Using PBEsol in GPAW, we look for the biaxial strain in the (001) plane that brings the band gap of ZrTiO4 (Pmn2_1) to 3.72 eV, with a tolerance of 0.03 eV. The available settings are limited to -2, -1, 0, +1 and +2 %.

At 0 %, the first calculation yields 3.33 eV. The result falls short of the target, but one point alone gives no direction. A second run at -1 % yields 3.37 eV.

That moved toward the target without reaching it. The next run is further on, at -2 %, and gives 3.71 eV. This is close enough to the target, and no further runs are needed.